This search determines the pressure that brings the lattice parameter c of VAl3 (I4/mmm) to 7.9982 Å, within 0.0100 Å. Calculations use PET-MAD-S 1.6 and are performed in UPET. Runs are available only at the following settings: 0, 3, 6 and 12 GPa.

Starting at 0 GPa, the result is 8.2117 Å. As pressure usually shortens the lattice parameters, a value that is too high indicates on which side to continue. The next run uses 3 GPa and yields 8.1505 Å.

From a linear estimate the target lies at about 10.5 GPa. At 12 GPa, the nearest available setting, the value is 8.0024 Å. This meets the target within the tolerance, which concludes the search.